# Tuning the density of ScAlO3 (I4/mcm) by pressure

Target: a density of 4.39 g/cm³ for ScAlO3 (I4/mcm), within 0.01 g/cm³. Setting: pressure. Method: PBEsol in VASP 6.6.1. Calculations are available only at 0, 3, 6 and 12 GPa.

At 0 GPa, the result is 4.27 g/cm³. So far the value is too low. The next setting is 6 GPa, chosen because pressure raises the density. It gives 4.39 g/cm³. It matches the target of 4.39 g/cm³ within the tolerance. No further runs are needed.